**Selecting from cadmium-doped crystals by change in volume per atom**

We have 8 cadmium-doped crystals and want one with a change in volume per atom of 2.43 %, allowing 0.09 %. Calculations with CHGNet 0.3.0+D3(BJ) in the chgnet package are made for one candidate at a time. For each candidate, the table lists the distance to the site's neighbours from earlier calculations.

<table>
<tr><th>candidate</th><th>crystal structure</th><th>defect</th><th>mean distance to neighbours (Å)</th></tr>
<tr><td>Al3GaO6</td><td>R3</td><td>Cd-doped, cell of 40 atoms</td><td>2.2332</td></tr>
<tr><td>InSe</td><td>P6_3/mmc</td><td>Cd-doped, −4.5% biaxial strain in the (0001) plane, cell of 32 atoms</td><td>2.6878</td></tr>
<tr><td>ScAl2GaN4</td><td>Pm</td><td>Cd-doped, cell of 32 atoms</td><td>2.2494</td></tr>
<tr><td>Ga4SeS3</td><td>P3m1</td><td>Cd-doped, cell of 32 atoms</td><td>2.5189</td></tr>
<tr><td>Al2GaInSb2As2</td><td>Pm</td><td>Cd-doped, +1.2% biaxial strain in the (001) plane, cell of 32 atoms</td><td>2.7410</td></tr>
<tr><td>MgZnGe2O6</td><td>R3</td><td>Cd-doped, cell of 40 atoms</td><td>2.1493</td></tr>
<tr><td>ZnGa2S4</td><td>I-4</td><td>Cd-doped, cell of 35 atoms</td><td>2.5252</td></tr>
<tr><td>BaAl2O4</td><td>P6_322</td><td>Cd-doped, cell of 42 atoms</td><td>2.1213</td></tr>
</table>

A useful guide comes from earlier results for cadmium-doped crystals. Those with a larger distance to the site's neighbours mostly have a smaller change in volume per atom, so we pick candidates with this in mind. Starting with Cd-doped Ga4SeS3, we obtain 1.55 %. This is too low, so we turn to a crystal with a smaller distance to the site's neighbours: Cd-doped ScAl2GaN4, whose distance to the site's neighbours is 2.2494 Å. It gives 2.48 %. That is close enough to the target of 2.43 %, so this crystal is our answer.